Here the biaxial strain in the (001) plane is varied until the density of TaNb5N6 (C2/m) comes to 9.48 g/cm³, allowing 0.02 g/cm³ either way. Each run is a PET-MAD-S 1.6 calculation in UPET 0.3.1. Of all the settings one might want, only -2, -1, 0, +1 and +2 % can actually be computed.

The first run, at −2 %, gives 9.60 g/cm³.

Here it helps to recall that stretching a crystal usually lowers its density. The value is currently too high, so the next run uses −1 % and gives 9.47 g/cm³.

That is within the tolerance, so −1 % is the answer, with a value of 9.47 g/cm³. The search took two runs.